The question addressed here is which pressure gives W2CO (Cc) a density of 15.577 g/cm³, to within 0.020 g/cm³. Runs are carried out with r2SCAN in the unnamed plane-wave code. The available runs are restricted to 0, 2, 4 and 6 GPa.

Starting at 2 GPa yields 15.614 g/cm³. The value so far is too high. Since pressure raises the density, the next setting lies on the side this indicates, and 0 GPa gives 15.512 g/cm³. None of the available settings gives a result within tolerance. The nearest is 2 GPa, at 15.614 g/cm³. The target, 15.577 g/cm³, lies between the results for the neighbouring settings 0 GPa and 2 GPa, and a straight line between these reaches it at about 1.3 GPa.